### Volume per atom of NaCl (rock salt) as a function of biaxial strain in the (110) plane

The runs below seek the biaxial strain in the (110) plane at which NaCl (rock salt) has a volume per atom of 23.7 Å³, within 0.1 Å³. All of them were carried out with PBE in SIESTA. Runs can be carried out at -1.2, 0, +1.2 and +2.4 % and at no other settings.

The initial run is made at 0 % and gives 23.3 Å³.
The result up to here was too low. Given that stretching a crystal usually gives it more volume, the appropriate next setting was +2.4 %, and it gave 24.1 Å³.
According to a linear estimate based on the last two runs, the target is reached at about +1.2 %. The nearest available setting is +1.2 %, where the result is 23.7 Å³.
The result falls within the tolerance around the target 23.7 Å³, which ended the search after three runs.

The table below lists every run described above in the order in which it was carried out.

| strain (%) | volume per atom (Å³) |
|---|---|
| 0 | 23.3 |
| 2.4 | 24.1 |
| 1.2 | 23.7 |